The search varies the share of La replaced by Y until the lattice parameter a of LaTeO (Cmce) matches 14.117 Å within 0.040 Å, using r2SCAN in VASP. Only the settings 0, 25, 50, 75 and 100 % are available for this search.

Starting at 100 %, the calculation gives 13.300 Å.

The first result, from a setting at the end of the range, lies below the target. The remaining settings all lie on one side, and the search picks 50 % from them. This run returns 13.730 Å.

By a linear estimate from the last two runs, the target lies at about 5 %. At the nearest setting, 0 %, the result is 14.114 Å.

This lies within the tolerance, so the search stops here.